Here the question is at which number of layers the band gap of ZrCl2 (R3m) comes to 0.87 eV (within 0.01 eV). Calculations with PBE+D3(BJ) in GPAW provide the answer. Runs are available at 1, 2, 3 and 5 layers and at no other settings.

Beginning at 1 layer, we find 0.95 eV. Because the first run was already at a limit of the range and came out too high, the remaining choices all fall on one side. 3 layers was next in line and produced 0.83 eV. The target lies between the results at 1 layer and 3 layers, so we ran next at 2 layers, between the two. It gives 0.87 eV. The result falls within the tolerance, so this setting is the one we keep.